Selection of a crystal by elastic constant C33 from crystals that contain sulfur

To identify which of 14 crystals that contain sulfur reaches an elastic constant C33 of 63.9 GPa, within 3.0 GPa, the candidates are calculated in turn with PET-OMat-S in UPET. The table below lists the volume per atom of the candidates as known from earlier calculations.

```
candidate    structure  volume per atom (Å³)
BeCuS2           P-4m2                 15.96
Hg4As2S         P4/mmm                 25.61
Zn2Be2SeS3        P3m1                 18.12
ZnCuS2           P-4m2                 18.92
MgCdSnS3          P3m1                 21.30
Mg5Te4S            R3m                 32.05
Ba2CeCrS6       P4/mmm                 26.18
ZnCd5Se3S3        P3m1                 26.98
Cd2HgSe2S         P3m1                 28.90
Co3Ge2S2          R-3m                 13.95
Mg2Cu4Te3S3       P3m1                 23.25
KIrS2            P-3m1                 20.77
PbSnS2          P4/mmm                 26.07
BaLa3Sb3S        P-6m2                 40.01
```

Earlier results for crystals that contain sulfur show that a larger volume per atom mostly goes with a lower elastic constant C33. This is used to guide the choice.

1. MgCdSnS3 is calculated first and yields 107.2 GPa.
2. Since the target has been exceeded, Cd2HgSe2S is chosen for its larger volume per atom of 28.90 Å³, and it gives 75.7 GPa.
3. Linear estimation from the last two results gives a volume per atom of about 31.75 Å³. The nearest remaining candidate, Mg5Te4S (32.05 Å³), is calculated and gives 64.7 GPa.

This crystal matches the target of 63.9 GPa, and the search is stopped.